## Volume per atom of Ni2Pd2SiGe3 (Pm) versus biaxial strain in the (001) plane: search for a target value

Runs with SevenNet-0 in SevenNet 0.13.0 determine at which biaxial strain in the (001) plane the volume per atom of Ni2Pd2SiGe3 (Pm) comes to 14.519 Å³, within 0.009 Å³. Runs can be made at -3, -2, -1 and 0 % and at no other settings.

We start at 0 % and obtain 14.710 Å³. Because stretching a crystal usually gives it more volume, a value that is too high points to the next setting, -1 %. It gives 14.646 Å³. By linear estimate from the last two runs, the target lies at about -3.0 %. The run at -3 %, the nearest setting available, gives 14.521 Å³. With the target of 14.519 Å³ met within tolerance, no further run is needed. The search took three runs.